# Screening crystals that contain titanium for a chosen transverse speed of sound

Among 11 crystals that contain titanium, I searched for one with a transverse speed of sound within 0.060 km/s of 4.347 km/s, calculating the candidates one at a time with PET-OMAD-S in UPET.

The table below lists the mean nearest-neighbour distance of each candidate, taken from earlier calculations.

| candidate | mean nearest-neighbour distance (Å) |
|---|---|
| TiSiSe (P4/nmm) | 2.57 |
| TiNb2CN2 (Pm) | 2.08 |
| ZrHf3Ti2N6 (Pm) | 2.18 |
| TiTaC2 (R-3m) | 2.18 |
| ZrHf2Ti2N5 (Imm2) | 2.17 |
| TiRu5W4 (P4/mmm) | 2.68 |
| HfTiN2 (P4/nmm) | 2.10 |
| ZrHfTi2S8 (C2/m) | 2.44 |
| TiZnIr2 (P4/mmm) | 2.63 |
| TiTaSi2Ge2 (C2) | 2.57 |
| Ti3WSi2Ge2 (Pmm2) | 2.63 |

I relied on a trend seen in earlier results for crystals that contain titanium: where the mean nearest-neighbour distance is larger, the transverse speed of sound mostly falls.

I started with TiSiSe, which gives 3.791 km/s. That is too low, so I turned next to a crystal with a smaller mean nearest-neighbour distance: ZrHfTi2S8, whose mean nearest-neighbour distance is 2.44 Å. It gives 2.622 km/s. Here the result for ZrHfTi2S8 went against the rule of thumb, away from the target. Since the mean nearest-neighbour distance does not settle it, the search continues. Since the result is too low, the next candidate has a smaller mean nearest-neighbour distance. I chose TiNb2CN2 (2.08 Å), which gives 4.357 km/s. So this is the crystal that the search was meant to find, reached after three runs.